At what biaxial strain in the (001) plane does the volume per atom of Al2CuAg (P2/m) reach 14.693 Å³, within 0.030 Å³? We answer this with r2SCAN calculations in the unnamed code. Only -2.4, -1.2, 0, +1.2 and +2.4 % can be used as settings for the runs.

At −1.2 % the result is 14.757 Å³.

So far the result is too high, and stretching a crystal usually gives it more volume. That points to −2.4 %, which gives 14.686 Å³.

This is close enough to 14.693 Å³, and the search ends after two runs.

Interpolated between the runs, −2.28 % would give 14.693 Å³ exactly.